**Cs5Br2Cl3 (Cmmm): setting the band gap by way of the strain along [010] under uniaxial stress**

Here the task is to find which strain along [010] under uniaxial stress gives Cs5Br2Cl3 (Cmmm) a band gap of 6.88 eV, within 0.01 eV, and PBE0@PBE calculations in GPAW do the work. All crystal structures had been relaxed with PBEsol before these calculations were run. We're limited here, because the only settings available for a run are -1, 0, +1 and +2 %.

We start at 0 %, which gives 6.84 eV. That's below the target. Since one run can't tell us the direction, we add a run at -1 %, which gives 6.88 eV. That is within the tolerance of the target, so the search stops here.